Using PBE calculations in FLEUR, one crystal at a time, we look among 10 crystals of space group P2/m for a density of states near the Fermi level of 0.46 states/eV per atom, within 0.02 states/eV per atom. We start from structures that had already been relaxed with r2SCAN.

The table below gives the mean atomic mass of each candidate, which is known in advance.

```
candidate  mean atomic mass (u)
ZrWMo2N4                   65.4
Ta5Nb                     166.3
TiTaNb2C4                  57.8
HfTi2MoC4                  52.3
TiMo3N4                    49.0
TiTaMo4                   102.1
HfTaNb2N4                  75.2
HfWTe2Se2                 129.2
NbMo3N4                    54.6
TiNbMo4                    87.4
```

The search is guided by a trend seen in earlier results for crystals of space group P2/m. In these, the ones with a higher mean atomic mass mostly have a higher density of states near the Fermi level as well.

First we calculate TiTaMo4 and obtain a density of states near the Fermi level of 0.79 states/eV per atom. This is too high, so we turn to a crystal with a lower mean atomic mass: TiTaNb2C4, whose mean atomic mass is 57.8 u. It gives 0.35 states/eV per atom. If the last two results are joined by a straight line, the target falls at a mean atomic mass of about 68.9 u. The remaining candidate closest to this is ZrWMo2N4, with 65.4 u, and we find 0.46 states/eV per atom. The result meets the condition, so this is the crystal sought, found after three runs.